**Finding the share of Ti replaced by Ge at which TiO2 (P6_222) reaches a set lattice parameter c**

This search looks for the share of Ti replaced by Ge that gives TiO2 (P6_222) a lattice parameter c of 6.18 Å, within 0.02 Å. All runs use r2SCAN in VASP 6.6.1. The available settings are 0, 33.3, 66.7 and 100 %. No others can be run.

First setting 100 %. The value comes out as 5.91 Å.

Run one was at an extreme setting. The value was below the target. Only one direction is left to search. 33.3 % was tried next. Result: 6.17 Å. This lies within the tolerance. The search ends.